# Exercise: screening crystals of three elements for a chosen mean nearest-neighbour distance

I look among 13 crystals of three elements for one with a mean nearest-neighbour distance of 1.944 Å, within 0.040 Å. Each candidate is calculated separately with PBEsol in VASP. For each candidate I already have the mean atomic mass, shown in the table below.

<table>
<tr><th>candidate</th><th>structure</th><th>mean atomic mass (u)</th></tr>
<tr><td>MoPO5</td><td>P4/n</td><td>30</td></tr>
<tr><td>Mn2Co3Ni3</td><td>Pmm2</td><td>58</td></tr>
<tr><td>Sr3Zr2O7</td><td>I4/mmm</td><td>46</td></tr>
<tr><td>Zn5CoO6</td><td>P3m1</td><td>40</td></tr>
<tr><td>YSc4N5</td><td>I4/mmm</td><td>34</td></tr>
<tr><td>MnFeNi6</td><td>Pmm2</td><td>58</td></tr>
<tr><td>HfSn5N8</td><td>F-43m</td><td>63</td></tr>
<tr><td>AlGa2As3</td><td>Cc</td><td>65</td></tr>
<tr><td>Bi2SbS3</td><td>P-3m1</td><td>106</td></tr>
<tr><td>BaZrSe3</td><td>P6_3/mmc</td><td>93</td></tr>
<tr><td>Ga2SbAs3</td><td>P3m1</td><td>81</td></tr>
<tr><td>HfTi4N5</td><td>I4/m</td><td>44</td></tr>
<tr><td>VNiAu</td><td>Imm2</td><td>102</td></tr>
</table>

To pick candidates, I rely on what earlier results show for crystals of three elements: those with a higher mean atomic mass mostly have a larger mean nearest-neighbour distance. I start with VNiAu. The calculation gives 2.573 Å. The result is above the target. I therefore choose Mn2Co3Ni3, with a lower mean atomic mass of 58 u, and get 2.424 Å. I need a lower value, so I go to a crystal with a lower mean atomic mass. For MoPO5, with 30 u, I get 1.583 Å. Too low. The next candidate should have a higher mean atomic mass, so I pick Sr3Zr2O7 (46 u), which gives 2.191 Å. By a straight line through the two latest results, the target should lie at a mean atomic mass near 40 u. The remaining crystal closest to this is Zn5CoO6 (40 u). Its result is 1.965 Å. With this result I have found the crystal I was looking for.